Screening mercury-doped crystals for a target substitution energy

Among 16 mercury-doped crystals, a crystal is sought whose substitution energy equals 6.130 eV to within 0.200 eV. Candidates are calculated one after the other with PET-OMat-S+D3(BJ) in UPET.

The following table lists the distance to the site's neighbours of the candidates, taken from earlier calculations.

```
candidate    crystal structure                      defect  mean distance to neighbours (Å)
Zn2Sn2SbAs3                 C2  Hg-doped, cell of 32 atoms                            2.663
ZnCN2                    I-42d  Hg-doped, cell of 48 atoms                            2.286
Ga3InTe2Se2               P3m1  Hg-doped, cell of 32 atoms                            2.694
SrLaAlO4                  I4mm  Hg-doped, cell of 35 atoms                            2.232
Ga2In2Se3S                P3m1  Hg-doped, cell of 32 atoms                            2.646
AlSb                      Pa-3  Hg-doped, cell of 32 atoms                            2.812
AlCdAsSe                   R3m  Hg-doped, cell of 28 atoms                            2.664
GaIn2AsP2                   Cm  Hg-doped, cell of 36 atoms                            2.564
Al2SeS                   P-6m2  Hg-doped, cell of 32 atoms                            2.605
AlGa2InAs4                 R3m  Hg-doped, cell of 48 atoms                            2.619
Li2AlInSe4                 I-4  Hg-doped, cell of 32 atoms                            2.648
Ga3InSe3S                 P3m1  Hg-doped, cell of 32 atoms                            2.593
AlBP2                    P-4m2  Hg-doped, cell of 32 atoms                            2.448
YAlN2                     R-3m  Hg-doped, cell of 28 atoms                            2.420
Ga2SeS                   P-6m2  Hg-doped, cell of 32 atoms                            2.626
GaAlP2                   P-4m2  Hg-doped, cell of 32 atoms                            2.512
```

Within mercury-doped crystals, earlier results show a lower substitution energy mostly accompanying a larger distance to the site's neighbours, which guides the selection. Starting with Hg-doped GaIn2AsP2, the calculation gives a substitution energy of 1.058 eV. With the value too low, Hg-doped SrLaAlO4 is chosen next for its smaller distance to the site's neighbours of 2.232 Å. Its result is 9.950 eV. A straight line through the last two results puts the target at a distance to the site's neighbours of about 2.375 Å. Of those left, Hg-doped YAlN2 comes nearest (2.420 Å), and it gives 6.057 eV. This crystal is therefore the one sought, and the search ends.